We want to find the strain along [001] under uniaxial stress at which CuPt3 (Pmmm) has a volume per atom of 14.702 Å³, allowing 0.008 Å³ either way. Each run is a calculation with PBE in Quantum ESPRESSO. Runs are available at -2.4, -1.2, 0, +1.2 and +2.4 % and at no other settings.

To begin, we try -1.2 %. The result is 14.749 Å³.

The value so far is too high. We know that stretching a crystal usually gives it more volume, so the next setting to try is -2.4 %. It gives 14.699 Å³. This result is close enough to the target, so the search stops after two runs.